Which of 14 crystals that contain carbon has a density of 12.09 g/cm³, within 0.40 g/cm³? The density is calculated with PBEsol in VASP, one candidate at a time. Already available for all candidates is the mean atomic mass:

```json
[
  {"candidate": "Ti3VAl2C2", "structure": "P3m1", "mean atomic mass (u)": 34},
  {"candidate": "ZrC", "structure": "R-3m", "mean atomic mass (u)": 52},
  {"candidate": "Hf3MoC4", "structure": "R-3m", "mean atomic mass (u)": 85},
  {"candidate": "Ca3TiAs2C", "structure": "P-6m2", "mean atomic mass (u)": 47},
  {"candidate": "GeSnC3", "structure": "R3m", "mean atomic mass (u)": 45},
  {"candidate": "Si4PbC5", "structure": "I-4", "mean atomic mass (u)": 38},
  {"candidate": "CaZnC2O6", "structure": "R-3", "mean atomic mass (u)": 23},
  {"candidate": "Al4CO4", "structure": "Cmc2_1", "mean atomic mass (u)": 20},
  {"candidate": "Rb4PdPtC4", "structure": "P-3m1", "mean atomic mass (u)": 69},
  {"candidate": "W2C", "structure": "CdI2 type", "mean atomic mass (u)": 127},
  {"candidate": "PC2N", "structure": "P222_1", "mean atomic mass (u)": 17},
  {"candidate": "TaWCN", "structure": "P-6", "mean atomic mass (u)": 98},
  {"candidate": "Hf4Ta3C7", "structure": "C2/m", "mean atomic mass (u)": 96},
  {"candidate": "Hf2Ti2CN3", "structure": "R-3m", "mean atomic mass (u)": 63}
]
```

Earlier results for crystals that contain carbon show that those with a higher mean atomic mass mostly have a higher density. This trend, which holds for crystals that contain carbon, was used to guide the choice.

The search begins with Rb4PdPtC4, which gives 4.46 g/cm³. To raise the value, W2C is calculated (mean atomic mass 127 u, higher): 16.98 g/cm³. By the linear estimate, the mean atomic mass should be about 104 u. Nearest among the remaining crystals: TaWCN, 98 u, giving 14.52 g/cm³. Too high. Next is Hf3MoC4, whose mean atomic mass is lower (85 u). Result: 12.14 g/cm³. This result meets the target of 12.09 g/cm³, so the crystal sought has been found, after four runs.